The Fermi velocity of crystals of three elements and how to select by it

Which of 16 crystals of three elements has a Fermi velocity of 3.27 ×10⁵ m/s, to within 0.40 ×10⁵ m/s? We calculate the Fermi velocity for one candidate at a time, using PBE+SOC in Elk. The calculations were done on structures relaxed beforehand with a separate method, PBEsol. Each candidate is listed below together with its mean atomic mass, which is known beforehand.

```
candidate          mean atomic mass (u)
FeNiSe2 (P-3m1)                    68.1
LuInCu2 (Heusler)                 104.2
Zn2CuAu (Heusler)                  97.8
ScZn2Au (Heusler)                  93.2
LiIn2Ru (Heusler)                  84.4
TiAlRu2 (Heusler)                  69.2
AlRu2W (Heusler)                  103.2
LuInAu2 (Heusler)                 170.9
Ta2SiGe (Pmmm)                    115.7
Zn2AgAu (Heusler)                 108.9
CoNiSe2 (P-3m1)                    68.9
AlRu2Mo (Heusler)                  81.3
LuInAg2 (Heusler)                 126.4
LiY2Ru (Heusler)                   71.5
MnAlAu2 (Heusler)                 119.0
Ti2SiGe (Pmmm)                     49.1
```

The search is guided by a trend seen in earlier results for crystals of three elements. In these, the ones with a higher mean atomic mass mostly have a higher Fermi velocity as well.

First we calculate FeNiSe2 and obtain a Fermi velocity of 2.53 ×10⁵ m/s. That falls short, so we pick a candidate with a higher mean atomic mass, namely LiY2Ru (71.5 u), which yields 4.48 ×10⁵ m/s. This is too high, so we turn to a crystal with a lower mean atomic mass: CoNiSe2, whose mean atomic mass is 68.9 u. It gives 3.26 ×10⁵ m/s. With this result the search ends, since the crystal matches the target of 3.27 ×10⁵ m/s.